**Selection of a crystal from crystals that contain tin by its effective electron mass**

This search covers 8 crystals that contain tin. It looks for an effective electron mass of 0.14 mₑ, within 0.02 mₑ. Each run is an LDA calculation in VASP for a single candidate. The band gap of each candidate is known from earlier calculations. The values are listed below.

```
candidate           band gap (eV)
Si3SnO8 (R3m)                3.23
SiSn3S8 (R-3m)               0.60
ZnCdSn2O6 (R3)               1.34
Ca2HfSnO6 (P2_1/c)           4.46
SnSiO4 (I-4m2)               2.12
GeSn2N4 (P2_1/m)             0.71
ZrGe2SnO6 (P4/mmm)           1.59
TaSn2BiO6 (R-3)              1.84
```

The choice of candidates relies on earlier results for crystals that contain tin. There, the effective electron mass mostly rises with the band gap. Those with a larger band gap mostly have a larger effective electron mass.

The first candidate is ZrGe2SnO6. Its effective electron mass comes out as 0.29 mₑ.

The value lies above the target. So the next candidate should have a smaller band gap. GeSn2N4 is chosen, at 0.71 eV. Its result is 0.15 mₑ.

Its value meets the target of 0.14 mₑ within the tolerance. The search stops with this crystal.